The search runs over 12 crystals of four elements. The target band gap is 6.120 eV, within 0.100 eV. One candidate at a time gets an rSCAN calculation in GPAW. All structures had already been relaxed with HSE06. The values here were calculated on those structures.

Before any run, we have the mean atomic mass of each candidate. It is listed below.

| candidate | structure | mean atomic mass (u) |
|---|---|---|
| Ba2ZrGeO6 | P4/mmm | 53.45 |
| SrGe2PbO6 | Fm-3m | 53.61 |
| CaNbNO2 | P4mm | 35.80 |
| AlGaIn2N4 | Cmmm | 47.80 |
| Hf4PdPt3Ge4 | P-43m | 141.34 |
| AlAgHg2S4 | I-42m | 83.03 |
| LaYV2O8 | I-4 | 38.14 |
| Sc2CuAgS4 | I-4 | 48.70 |
| Ti4PdPt3Ge4 | P-43m | 97.80 |
| Sc2In2P3F3 | C2 | 46.95 |
| Li6PIO5 | F-43m | 21.50 |
| ZnCu2SiTe4 | I-42m | 91.37 |

We can lean on earlier results for crystals of four elements. In those, the band gap is mostly smaller where the mean atomic mass is higher. So we pick candidates with that in mind. We calculate AlGaIn2N4 first and get 1.143 eV. The value is below the target. Next comes a crystal with a lower mean atomic mass: Li6PIO5, at 21.50 u. Its result is 6.084 eV. That is close enough to the target. This crystal is the one, and it took two runs to find.